Objective: a density of 4.77 g/cm³ ± 0.08 g/cm³ among 9 crystals of space group P3m1. Method: SCAN in GPAW 26.7.0, one candidate per run. The known mean atomic mass of each candidate is listed below.

```
candidate	mean atomic mass (u)
Ga2SbAs	84.0
Al2SbAs	62.7
AlInAs2	72.9
In2SbAs	106.6
VGe2B	51.8
HgCdTe2	142.1
SiGe	50.4
Ca2Zn2SeS3	48.3
GaBP2	35.6
```

Guiding rule, from earlier results for crystals of space group P3m1: the mean atomic mass and the density mostly rise together, so a higher mean atomic mass points to a higher density.

1. First candidate: Ca2Zn2SeS3. Calculated density: 3.14 g/cm³.
2. Too low. Moving to a higher mean atomic mass, Ga2SbAs (84.0 u) is calculated and yields 5.45 g/cm³.
3. The last two results, joined by a straight line, point to a mean atomic mass of roughly 73.5 u. Next: AlInAs2 (72.9 u), result 4.78 g/cm³.

The value agrees with 4.77 g/cm³ within tolerance, which identifies this crystal as the one being searched for.